At which pressure does the density of AlInCdO4 (R3m) attain 6.17 g/cm³, within a tolerance of 0.01 g/cm³? This question is addressed by PBE calculations in VASP. Calculations could be carried out only at 0, 1.5, 3, 4.5 and 6 GPa.

At 1.5 GPa, the first result is 6.00 g/cm³.
The value obtained so far is too low. Since pressure raises the density, the next run used 3 GPa, which gave 6.06 g/cm³.
A straight line through the last two runs reaches the target at approximately 5.8 GPa. The nearest available setting, 6 GPa, gives 6.17 g/cm³.
The value thus meets the target of 6.17 g/cm³ within the stated tolerance, and the search ends here after three runs.